## Which strain along [001] under uniaxial stress gives Ga4Sb3As (P-43m) the desired volume per atom

We seek the strain along [001] under uniaxial stress that brings the volume per atom of Ga4Sb3As (P-43m) to 26.479 Å³. The tolerance is 0.020 Å³. Calculations use LDA in CP2K. Calculations are available only at -2, -1, 0, +1 and +2 %.

At 0 %, the result is 26.367 Å³. The current result is too low. It is known that stretching a crystal usually gives it more volume. The search therefore moves to +1 %, which gives 26.469 Å³. The tolerance is met, and the search ends here.